Calculations with PBE in SIESTA serve to establish the biaxial strain in the (001) plane at which WMo (Cmme) attains a strain normal to the plane of 1.3 %, within 0.1 %. The available runs are restricted to the settings -1.5, -0.75, +0.75 and +1.5 %.

The first run, at +1.5 %, gives -1.3 %.

The last value was too low. Because a crystal that is stretched in a plane usually gets thinner across it, the search continued at +0.75 %, where the value is -0.7 %.

Drawing a straight line through the two most recent results gives about -1.75 % for the target. The run at -1.5 %, the nearest available setting, gives 1.3 %.

This meets the target within the tolerance, and the search is concluded.